### Finding the share of Si replaced by Ge at which SiC (zinc blende) reaches a set mean nearest-neighbour distance

This search looks for the share of Si replaced by Ge that gives SiC (zinc blende) a mean nearest-neighbour distance of 1.9968 Å, within 0.0050 Å. All runs use PBE in GPAW 26.7.0. Calculations can be done for 0, 25, 50, 75 and 100 % and for no other settings.

The first run is at 50 %. It gives 1.9300 Å. The value lies below the target. A second run at 75 % should show the direction. It gives 1.9442 Å. The last step went the right way but not far enough. The next run is at 100 %. It gives 1.9990 Å. The target was 1.9968 Å. This result is within the tolerance. No further runs are needed. Between the runs, interpolation gives about 99.0 % for exactly 1.9968 Å.